Search among crystals of space group P4_2/mnm for a wanted maximum zone-centre phonon frequency without LO shift

This search went through 14 crystals of space group P4_2/mnm to find one with a maximum zone-centre phonon frequency without LO shift of 453.76 cm⁻¹, within 20.00 cm⁻¹, with the maximum zone-centre phonon frequency without LO shift obtained for each candidate in turn from PET-OMat-S calculations in UPET. The volume per atom of each candidate was already known from earlier calculations and is listed below.

| candidate | volume per atom (Å³) |
|---|---|
| In3Fe | 21.23 |
| Ta2PdO6 | 12.41 |
| Ta2PtO6 | 12.51 |
| CdO | 17.87 |
| V2Al | 14.03 |
| MoO2 | 11.98 |
| Nb2ZnSe6 | 24.16 |
| Nb2NiSe6 | 22.34 |
| Li2CrF6 | 10.84 |
| TiO2 | 10.70 |
| TaO2 | 11.95 |
| Ta2ZnO6 | 11.87 |
| HfNb2O6 | 12.48 |
| ZrO2 | 13.08 |

We used a trend seen in earlier results for crystals of space group P4_2/mnm: a larger volume per atom mostly went with a lower maximum zone-centre phonon frequency without LO shift.

First, TaO2 was calculated, giving a maximum zone-centre phonon frequency without LO shift of 671.32 cm⁻¹.

Because the last result was too high, CdO, with a larger volume per atom of 17.87 Å³, was calculated next and gave 468.37 cm⁻¹.

That result matched 453.76 cm⁻¹ within the tolerance, so the search stopped after two runs.